**Finding the biaxial strain in the (001) plane at which GeS2 (Ibam) has a desired effective electron mass**

This study addressed the biaxial strain in the (001) plane required for an effective electron mass of 0.668 mₑ in GeS2 (Ibam), within 0.006 mₑ. The effective electron mass was calculated with SCAN using VASP 6.6.1. The calculations were carried out on structures relaxed with r2SCAN+D3(BJ). Only the settings -2.4, -1.2, 0, +1.2 and +2.4 % were available for the calculations.

The first run, at 0 %, gave 0.637 mₑ. The first value was too low. To find the direction of change, a run at +2.4 % was added, yielding 0.704 mₑ. A linear estimate from the last two runs placed the target near +1.1 %. The run at +1.2 %, the closest available setting, yielded 0.668 mₑ. The result was accordingly accepted as matching the target of 0.668 mₑ, and the search was stopped.

The runs were performed in the sequence given in the following table.

\begin{tabular}{lr}
\hline
strain (\%) & electron mass (mₑ) \\
\hline
0 & 0.637 \\
2.4 & 0.704 \\
1.2 & 0.668 \\
\hline
\end{tabular}